At which biaxial strain in the (001) plane does SiGe5Sn4 (Imm2) reach a density of 5.376 g/cm³, within 0.010 g/cm³? I worked this out with LDA calculations in CP2K 2026.2. Runs are possible at -1.5, 0, +1.5 and +3 % and at no setting in between.

The first run, at 0 %, gave 5.563 g/cm³.

With the current value too high, and given that stretching a crystal usually lowers its density, the sensible next step was +1.5 %. It produced 5.468 g/cm³.

Drawing a straight line through the last two results puts the target near +3.0 %, so I went to the closest setting, +3 %, and got 5.380 g/cm³.

With that, the target of 5.376 g/cm³ is met within the tolerance, and the search is done.

All of the runs above are collected here in the order I ran them.

\begin{tabular}{lr}
\hline
strain (\%) & density (g/cm³) \\
\hline
0 & 5.563 \\
1.5 & 5.468 \\
3 & 5.380 \\
\hline
\end{tabular}